### Finding the pressure that gives TaNbC2 (R-3m) the wanted mean nearest-neighbour distance

We look for the pressure that gives TaNbC2 (R-3m) a mean nearest-neighbour distance of 2.2365 Å, within 0.0007 Å, using PET-OMat-S calculations in UPET. The settings that can be run are 0, 1.5, 3 and 6 GPa, and nothing in between.

The search begins at 3 GPa, which gives 2.2298 Å. So far the result is too low, and it is known that pressure usually brings the atoms closer together. The search therefore continues with 1.5 GPa and obtains 2.2334 Å. Taking a straight line through the last two points, the target falls at about 0.2 GPa. Running at the nearest setting, 0 GPa, gives 2.2370 Å. The target of 2.2365 Å is now met within the tolerance, and the search is complete.

For reference, here are the runs just described, listed in the order in which they were done.

| pressure (GPa) | mean nearest-neighbour distance (Å) |
|---|---|
| 3 | 2.2298 |
| 1.5 | 2.2334 |
| 0 | 2.2370 |